# Selection from crystals that contain gallium by maximum zone-centre phonon frequency without LO shift

Calculations with SevenNet-0 in SevenNet 0.13.0 were performed for one candidate at a time, to identify which of 11 crystals that contain gallium has a maximum zone-centre phonon frequency without LO shift of 150.46 cm⁻¹ within 20.00 cm⁻¹. The candidates and their bulk moduli, as obtained in earlier calculations, are as follows.

| candidate | bulk modulus (GPa) |
|---|---|
| ScZnGaO4 (Imma) | 150.49 |
| AlGaB2N4 (P3m1) | 257.71 |
| AlGa2SbP2 (P3m1) | 65.17 |
| Ga2In3Sb2As3 (R3m) | 41.64 |
| GaIn3Sb4 (P-43m) | 36.55 |
| AlGa2AsP2 (P3m1) | 74.03 |
| Y3ScGa2N6 (C2/m) | 171.13 |
| GaIn7N8 (Pmm2) | 118.49 |
| GaAuTeSe (R3m) | 44.38 |
| GaFe2Sb (P2_1) | 124.94 |
| YZnGaO4 (R3m) | 147.81 |

Within crystals that contain gallium, earlier results link a higher bulk modulus to a higher maximum zone-centre phonon frequency without LO shift in most cases. The candidates were chosen on this basis. First, Y3ScGa2N6 was calculated. The result is 585.48 cm⁻¹. This is above the target, so a crystal with a lower bulk modulus was chosen next: AlGa2SbP2, whose bulk modulus is 65.17 GPa. It gives 379.77 cm⁻¹. Since the value exceeds the target, GaIn3Sb4 was taken next because of its lower bulk modulus of 36.55 GPa. The result is 162.70 cm⁻¹. This crystal meets the criterion, and the search stops here.